# Screening crystals of four elements by formation energy

Question: which of 8 crystals of four elements has a formation energy of -2.458 eV/atom, within 0.090 eV/atom? The formation energy is calculated one candidate at a time with PBEsol+D3(BJ) in SIESTA. The table lists the mean atomic mass, known beforehand, for each candidate.

| candidate | structure | mean atomic mass (u) |
|---|---|---|
| Cu2HgSnSe4 | I-4 | 95.28 |
| Ca3AsPO8 | R3m | 27.24 |
| Zn3Hg3Te5S | P3m1 | 122.33 |
| MgZnIn4S8 | F-43m | 57.53 |
| AlInSbAs | P-4m2 | 84.62 |
| SrBiS2F | P4/nmm | 75.94 |
| NaZnHBr2 | Pmmm | 49.84 |
| Si2GeSnO8 | Pm | 31.29 |

The choice of candidates follows a trend seen earlier for crystals of four elements. Those with a higher mean atomic mass mostly have a higher formation energy. First candidate: NaZnHBr2, formation energy -0.997 eV/atom. Too high, so a crystal with a lower mean atomic mass is next: Ca3AsPO8 (mean atomic mass 27.24 u). It gives -2.667 eV/atom. From the last two results on a straight line, the target lies at about 30.07 u in mean atomic mass. The run on Si2GeSnO8 (31.29 u) gives -2.162 eV/atom. After three runs, no crystal was found. The search rule and the results point to a mean atomic mass from 27.24 u to 31.29 u. No remaining candidate lies in that window. Closest so far: Ca3AsPO8, with -2.667 eV/atom.